Which of 10 crystals of space group P2/m has a maximum zone-centre phonon frequency without LO shift of 745 cm⁻¹, within 10 cm⁻¹? We calculate the maximum zone-centre phonon frequency without LO shift with PBEsol in the unnamed code, one candidate at a time.

From earlier calculations, each candidate has a known volume per atom. The table collects them.

```
candidate   volume per atom (Å³)
Zr5HfN6                   11.729
RbNaBi2F8                 16.732
Ti2SiGe                   14.819
Ti2TaNbW4                 16.079
SrEuMg4Sb4                29.009
TiRu3O8                   10.345
Al5Cu                     15.240
TaNbMo2                   16.323
ZrHf3Se8                  24.325
TiTaMo2                   15.914
```

Earlier results give us a rule of thumb for crystals of space group P2/m. When the volume per atom is larger, the maximum zone-centre phonon frequency without LO shift is mostly lower. This guides which candidate we try.

1. Our first calculation is for Ti2SiGe. It gives 353 cm⁻¹.
2. This is too low, so we go to a crystal with a smaller volume per atom. That is TiRu3O8, with 10.345 Å³. Its result is 743 cm⁻¹.

So the search ends here, after two runs. This is the crystal we wanted.